Searching crystals of the CsCl type for a crystal with a wanted formation energy

Using VASP 6.6.1 with MS2, we calculate the formation energy of 9 crystals of the CsCl type, one at a time, until one reaches 0.91 eV/atom within 0.03 eV/atom.

From earlier calculations, the candidates have the following values of volume per atom.

```
candidate,volume per atom (Å³)
RuSi,12.35
AlRu,13.22
MnAl,12.49
OsSi,12.61
MnZn,12.78
FePd,13.72
WSi,13.85
MnHg,17.74
AgRu,14.96
```

Since earlier results for crystals of the CsCl type mostly pair a larger volume per atom with a higher formation energy, we choose candidates accordingly. Our first calculation, for MnZn, yields 0.01 eV/atom. Since the value falls short, we try AgRu, whose volume per atom is larger at 14.96 Å³. It gives 0.93 eV/atom. The search ends here, since this crystal is the one that matches 0.91 eV/atom.